Which of the crystals of three elements has the wanted minimum direct gap

Which of 12 crystals of three elements has a minimum direct gap of 1.21 eV, within 0.20 eV? We calculate the minimum direct gap for one candidate at a time with GLLB-SC in GPAW 26.7.0. Before these calculations, each structure was relaxed with r2SCAN.

The mean atomic mass of every candidate is known in advance. It is listed below.

```
candidate         mean atomic mass (u)
Ti2CN4 (P-3m1)                    23.4
Al3InSb4 (Pmm2)                   85.4
In2CdTe4 (I-4)                   121.8
BaAsH (R3m)                       71.1
AlB2N3 (Cmc2_1)                   15.1
Ge2TeSe (Cm)                      88.0
Si3Ge5Sn2 (Imm2)                  68.5
Si8Ge7C (C2)                      46.6
GeSnN2 (Ima2)                     54.8
Zn3HgTe4 (P3m1)                  113.4
Cd2TeSe (Pmn2_1)                 107.8
Ga4GeO8 (C2/m)                    36.9
```

Among crystals of three elements, those with a higher mean atomic mass mostly have a smaller minimum direct gap, according to earlier results. The search follows this. The first candidate is Ga4GeO8. Its minimum direct gap comes out as 4.61 eV. Since the value is too high, the next candidate has a higher mean atomic mass. That is Ge2TeSe, with 88.0 u. Its result is 1.08 eV. The target was 1.21 eV, and this crystal meets it. We stop after two runs.